Control of mean nearest-neighbour distance in LaScAlBiO6 (R3) by strain along [1-100] under uniaxial stress

The task is to find the strain along [1-100] under uniaxial stress at which LaScAlBiO6 (R3) has a mean nearest-neighbour distance of 2.0423 Å, to within 0.0010 Å. Calculations with PBE, run in SIESTA, are used for this. The setting can take only the values -3.6, -2.4, -1.2 and 0 %, and each run uses one of these.

The first run, at 0 %, gives 2.0594 Å.

The current value is too high, and stretching a crystal usually moves its atoms apart. Accordingly, −2.4 % is chosen next. It gives 2.0428 Å.

This is within the tolerance, so the search ends.